Task: find the biaxial strain in the (111) plane at which the volume per atom of Al3GaP4 (P-43m) reaches 21.170 Å³, within 0.050 Å³. Each run calculates the volume per atom with GFN1-xTB in tblite 0.8.0. The available settings are -1.6, -0.8, 0, +0.8 and +1.6 %. Runs at other settings are not possible.

The first run, at 0 %, gives 21.670 Å³. With the value too high, the search moves toward -0.8 % because stretching a crystal usually gives it more volume. That run gives 21.407 Å³. The linear estimate from the last two runs is about -1.52 %. The next run uses the nearest available setting, -1.6 %, and gives 21.154 Å³. With this result inside the tolerance, the search for 21.170 Å³ is complete.